The aim here is to find the strain along [1-100] under uniaxial stress at which Al2CS (R-3m) attains a volume per atom of 12.315 Å³, to within 0.009 Å³. The answer comes from calculations with PBE, run in VASP 6.6.1. Calculations are available only at the following settings: -1, -0.5, 0, +0.5 and +1 %.

The search begins at 0 %, where the result is 12.222 Å³. It is well established that stretching a crystal usually gives it more volume. As the current result was too low, the setting +1 % was the sensible next choice, and it returned 12.310 Å³. The result falls within the tolerance, which concludes the search.